For Ba2ZrTiO6 (P4/mmm), the pressure is sought at which the lattice parameter a comes to 4.1098 Å, with a tolerance of 0.0030 Å. The runs are rigid-ion Morse calculations performed in LAMMPS 22 Jul 2025. Calculations can be carried out only at 0, 2, 4, 6 and 8 GPa.

A first calculation at 2 GPa gives 4.1312 Å. The current value is too high. It is known that pressure usually shortens the lattice parameters. The search therefore moves to 4 GPa, which yields 4.1163 Å. The last step went in the right direction but not far enough. The next run, at 8 GPa, further along, gives 4.0889 Å. The results at 4 GPa and 8 GPa lie on opposite sides of the target. At 6 GPa, between these two settings, the value is 4.1022 Å. The target, 4.1098 Å, lies between the results for 4 GPa and 6 GPa, which are neighbouring settings, but neither result is within the tolerance. The closest is 4 GPa, with 4.1163 Å. A linear interpolation between the two results reaches the target at about 4.9 GPa.

All runs discussed in this section are summarised in the table below, in the order of execution.

| pressure (GPa) | a (Å) |
|---|---|
| 2 | 4.1312 |
| 4 | 4.1163 |
| 8 | 4.0889 |
| 6 | 4.1022 |